Our aim is a mean nearest-neighbour distance of 2.6563 Å for CuSn (P6/mmm), within 0.0020 Å, by choosing the biaxial strain in the (0001) plane. We find the right setting through LDA calculations done with SIESTA. The settings open to us are limited to -1.2, 0, +1.2 and +2.4 %, so only these can be considered.

A first run at 0 % gives a value of 2.6698 Å. We know that stretching a crystal usually moves its atoms apart. With the current value too high, this points to -1.2 % as the next setting, and the run there gives 2.6551 Å. So -1.2 % is the answer, with a value of 2.6551 Å. We needed two runs to reach it.